We want to find, among 14 crystals that contain zinc, one with a formation energy of -0.9543 eV/atom, give or take 0.0800 eV/atom. I calculate the formation energy with PBEsol in SIESTA 5.4.2 for one candidate after the other. Here is the mean nearest-neighbour distance of each candidate, as known from earlier calculations:

```
candidate	mean nearest-neighbour distance (Å)
Zn2Cd2HgSe3S2 (Cm)	2.48
MnZn5Te6 (P3m1)	2.66
MgZnTe2 (P3m1)	2.68
Zn4CdTe5 (R3m)	2.64
ZnGa2GeO6 (I4/m)	1.90
CaZn5O6 (P3m1)	1.98
Zn3Sb2 (Pn-3m)	2.69
Mg5ZnAl2 (Amm2)	2.95
HgZnTe2 (P-4m2)	2.67
MgZn5S6 (P3m1)	2.34
Sr2ZnWO6 (I4/m)	2.07
Zn2InCuS4 (I-42m)	2.33
ZnCu2SnSe3S (Cm)	2.34
ZnCdW2O8 (P2)	1.89
```

Among crystals that contain zinc, a larger mean nearest-neighbour distance has mostly gone with a higher formation energy in earlier results. That helped decide which candidate to try.

The first candidate was Zn4CdTe5, with a formation energy of -0.2470 eV/atom.

Since the result is above the target, I moved to a smaller mean nearest-neighbour distance and took MgZn5S6 (2.34 Å), which gave -0.9151 eV/atom.

Since that is close enough to -0.9543 eV/atom, this crystal is the one the search was meant to find, and the search ends after two runs.